### Reaching a chosen mean nearest-neighbour distance in NbRu3O8 (Cmmm) by adjusting pressure

At which pressure does the mean nearest-neighbour distance of NbRu3O8 (Cmmm) reach 1.965 Å, within 0.001 Å? To answer this, calculations with PBE in VASP are run at several settings. In answering it, we can draw only on calculations at 0, 2, 4 and 6 GPa, the settings at which runs are possible.

The first run, at 0 GPa, gives 1.969 Å. The result up to this point is too high. It is known that pressure usually brings the atoms closer together, so the setting has to be shifted accordingly, and with 4 GPa the calculation gives 1.961 Å. The linear estimate based on the two most recent runs is about 2.0 GPa. Since 2 GPa is the nearest setting available, we calculate there and find 1.965 Å. The result is close enough to the target value of 1.965 Å to fall within the tolerance, and the search is complete after three runs.

The table below lists all of the runs described above, in the order in which they were made.

\begin{tabular}{lr}
\hline
pressure (GPa) & mean nearest-neighbour distance (Å) \\
\hline
0 & 1.969 \\
4 & 1.961 \\
2 & 1.965 \\
\hline
\end{tabular}